The task is to find, among 11 films that contain palladium, one with a maximum atomic spin moment of 3.0 μB within 0.1 μB. Candidates are calculated one by one with PBE in VASP. All structures come from an earlier relaxation with PBEsol. The table gives the density of states near the Fermi level of the candidates, known from earlier calculations.

```
candidate            crystal structure                     film  DOS within 0.2 eV of the Fermi level (states/eV per atom)
Co3Pd(100)                        Imm2                    7.7 Å                                                      1.065
Co3PdRu3Si3Ge2(100)                  –  14 Å, Pd at the surface                                                      0.728
Mn2NiPd(110)                         –   8 Å, Mn at the surface                                                      0.555
CoNiPd(11-20)                     P3m1                    7.8 Å                                                      1.195
FePdRh2(110)                         –   8 Å, Fe at the surface                                                      1.349
CrPdSb2(10-10)                       –   7 Å, Sb at the surface                                                      0.543
CrPdSbP(10-10)                       –    7 Å, P at the surface                                                      0.574
NiPd(11-20)                       R-3m                    8.0 Å                                                      1.577
CoAu3Pd(100)                         –   8 Å, Co at the surface                                                      1.336
Fe2PdPt(110)                      Pmmm                    8.7 Å                                                      0.893
Ni3Pd(110)                           –   8 Å, Pd at the surface                                                      1.693
```

The search is guided by a trend seen in earlier results for films that contain palladium: where the density of states near the Fermi level is higher, the maximum atomic spin moment is mostly smaller.

For the first candidate, NiPd(11-20), the maximum atomic spin moment comes out as 0.9 μB. Too low, so the search moves to a lower density of states near the Fermi level. The choice is Co3PdRu3Si3Ge2(100), with 0.728 states/eV per atom, which gives 1.2 μB. The value is too low. With a lower density of states near the Fermi level of 0.543 states/eV per atom, CrPdSb2(10-10) is next and gives 3.1 μB. The result lies within the tolerance, so this crystal is the one sought. The search took three runs.